Among 9 films that contain gallium, we search for one with an ionisation energy of 6.0 eV, within 0.1 eV. Candidates are calculated one at a time with vdW-DF in SIESTA. The underlying structures come from a prior relaxation with PBE.

The band gap of each candidate is known from earlier calculations:

| candidate | crystal structure | film | band gap (eV) |
|---|---|---|---|
| Al3Ga2As5(100) | – | 8 Å, As at the surface | 1.35 |
| AlGa4As5(010) | Cm | 8.2 Å | 1.27 |
| Ga2SbP(11-20) | R3m | 4.1 Å | 1.53 |
| Al6Ga4Sb5As5(100) | – | 8 Å, Sb at the surface | 0.76 |
| AlGaO3(100) | C2/m | 17.7 Å | 3.10 |
| AgGaS2(110) | I-42d | 8.2 Å | 1.76 |
| Al6Ga4As5P5(100) | – | 8 Å, P at the surface | 1.42 |
| GaN(110) | zinc blende | 6.4 Å | 1.58 |
| Ga2In3As4P(11-20) | R3m | 8.4 Å | 1.05 |

Earlier results for films that contain gallium show that those with a larger band gap mostly have a higher ionisation energy, which guides the choice.

First, Ga2In3As4P(11-20) is calculated: 5.0 eV. To raise the result, AgGaS2(110) is chosen for its larger band gap of 1.76 eV. It gives 6.0 eV. The result meets the target of 6.0 eV within tolerance, and the search ends with this crystal after two runs.